Using PET-OMAD-S in UPET, I look for the share of Se replaced by Te at which the volume per atom of ZnSe (zinc blende) equals 25.340 Å³, within 0.300 Å³. I can only run the calculations at 0, 25, 50, 75 and 100 %, so the answer must be picked from these settings.

Starting at 100 %, I obtain 28.012 Å³. Because the first setting was already the last one available in its direction, a value that is too high leaves me with one side to search. I pick 50 % and obtain 25.134 Å³. That is within the tolerance, which ends the search.